We want the strain along [001] under uniaxial stress at which the volume per atom of NbSi2C3 (I-4m2) reaches 11.713 Å³, within 0.006 Å³. PET-OMat-S calculations in UPET 0.3.1 answer this. We restrict the search to the settings we can compute, which are -3, -2, -1 and 0 %.

At 0 % the calculation gives 11.787 Å³. Our current result is too high. Because stretching a crystal usually gives it more volume, we choose -2 % next. That run gives 11.712 Å³.

This lies within the tolerance of the target, so the search ends. An interpolation gives about -1.97 % for exactly 11.713 Å³.